**Which of the crystals of space group Pmn2_1 has the maximum zone-centre phonon frequency without LO shift we need**

To find which of 14 crystals of space group Pmn2_1 has a maximum zone-centre phonon frequency without LO shift within 30.0 cm⁻¹ of 717.3 cm⁻¹, I calculated the candidates in turn with PBEsol, using the unnamed plane-wave code.

For each candidate, the volume per atom is known from calculations done before:

\begin{tabular}{lr}
\hline
candidate & volume per atom (Å³) \\
\hline
PbSO4 & 14.910 \\
PtSnSb & 23.125 \\
YHO2 & 11.275 \\
NiSnSb & 20.276 \\
TiWO5 & 13.067 \\
GaAlN2 & 10.916 \\
NiPdGe & 13.149 \\
FeTeSe & 18.112 \\
TiPtSiGe & 15.712 \\
FeAsI & 18.725 \\
FeSbI & 21.192 \\
HfTiB2 & 11.571 \\
FePI & 17.360 \\
NiRuSi2 & 12.623 \\
\hline
\end{tabular}

Earlier results for crystals of space group Pmn2_1 show that those with a larger volume per atom mostly have a lower maximum zone-centre phonon frequency without LO shift, so I used that to guide my choice.

I began with NiPdGe and found a maximum zone-centre phonon frequency without LO shift of 260.3 cm⁻¹. That was too low. I tried GaAlN2 next, with a volume per atom of 10.916 Å³, which is smaller, and found 712.1 cm⁻¹. So this is the crystal I was looking for, and I stopped after two runs.